The aim is to find the strain along [001] under uniaxial stress at which VWN2 (Imm2) has a Fermi velocity of 3.918 ×10⁵ m/s, to within 0.008 ×10⁵ m/s. Each run uses r2SCAN+rVV10 in VASP. The crystal structures were relaxed beforehand with PBE. Results can be obtained at 0, +0.8, +1.6 and +2.4 %, but not at intermediate settings.

The search begins at +0.8 %, which gives 3.861 ×10⁵ m/s. A second point is needed, as the first is too low and says nothing about the trend. At +2.4 % the value is 3.768 ×10⁵ m/s.

A straight line through the last two runs reaches the target at about -0.18 %. The nearest available setting is 0 %, which gives 3.920 ×10⁵ m/s. The target was 3.918 ×10⁵ m/s. This result is within the tolerance, so no further run is needed.